For GeSb2Te4 (R-3m), at which biaxial strain in the (0001) plane does the in-plane stress come to 0.41 GPa within 0.04 GPa? This is settled by MACE-MPA-0 calculations in MACE 0.3.16. The set-up allows -1, -0.5, +0.5 and +1 % only, so any answer has to come from one of these.

Starting at -0.5 %, the result is -0.21 GPa.

Current result too low. Physically, more stretching needs more tensile stress. That points towards +0.5 %, which returns 0.19 GPa.

On a straight line through the last two results, the target would lie at about +1.05 %. The nearest setting to hand is +1 %. It gives 0.40 GPa.

That is within the tolerance of the target, so the search stops here after three runs.

Table of runs below, listed in the order they were carried out.

```
strain (%)  in-plane stress (GPa)
-0.5                        -0.21
0.5                          0.19
1                            0.40
```